This entry looks for the biaxial strain in the (001) plane at which In2AsP (P-4m2) has a maximum zone-centre phonon frequency without LO shift of 296 cm⁻¹, within 1 cm⁻¹. The runs use PET-MAD-S 1.6+D3(BJ) in UPET. The choice of setting is limited to -1.2, 0, +1.2 and +2.4 %.

Starting at 0 % gives a value of 299 cm⁻¹.

The value is above the target. A second run at +1.2 % is needed to find the direction. It gives 296 cm⁻¹.

The search ends here, after two runs. The result is within the tolerance.